Search among crystals of space group P-6m2 for a given density

Among 15 crystals of space group P-6m2, a crystal with a density of 2.491 g/cm³, within 0.300 g/cm³, was sought. Candidates were calculated one after another with PBE in VASP 6.6.1. The known values of mean atomic mass for the candidates were:

| candidate | mean atomic mass (u) |
|---|---|
| HfBiH2 | 97.37 |
| Ta3N2 | 114.17 |
| Pd4B | 87.30 |
| NaInCd | 83.41 |
| La2Zr3O | 94.58 |
| Ca3Si2N | 31.74 |
| RbTlS | 107.30 |
| GaSb3 | 108.75 |
| Hf2H5 | 51.72 |
| Zr2SbH | 76.30 |
| Ga2BSb3 | 85.92 |
| NbMoTe4 | 116.54 |
| SiGeS3 | 39.38 |
| LiTaBe2N3 | 35.42 |
| B3Sb2P | 51.15 |

In earlier results for crystals of space group P-6m2, those with a higher mean atomic mass had mostly shown a higher density. The candidates were selected on this basis.

1. Calculation began with GaSb3, whose density came out at 5.848 g/cm³.
2. The value lay above the target. Zr2SbH, with a lower mean atomic mass of 76.30 u, was calculated next and gave 7.142 g/cm³.
3. Zr2SbH did not follow the expected trend. Its result lay further from the target, showing that more than the mean atomic mass mattered, and the search continued from there. Since the value was above the target, the search moved to a lower mean atomic mass with Ca3Si2N, at 31.74 u, which gave 2.468 g/cm³.

This crystal met the tolerance, and the search stopped after three runs.